# Share of N replaced by As required for a target transverse speed of sound in GaN (wurtzite)

For GaN (wurtzite), runs with r2SCAN in VASP were used to locate the share of N replaced by As that gives a transverse speed of sound of 3.91 km/s ± 0.07 km/s. The search is restricted to the computed settings, namely 0, 16.7, 66.7, 83.3 and 100 %.

The run at 100 %, the first of the series, gives 2.98 km/s. A value that is too low at the outermost setting leaves only one direction open. This was the outcome of the first run, and the search continued with 66.7 %, which gave 3.28 km/s. The last step moved in the right direction but not far enough. The next run, at 16.7 %, gives 3.92 km/s. The result is close enough to 3.91 km/s, so no further runs are needed. The search took three runs. Between the calculated points, the value of 3.91 km/s itself corresponds to approximately 17.5 %.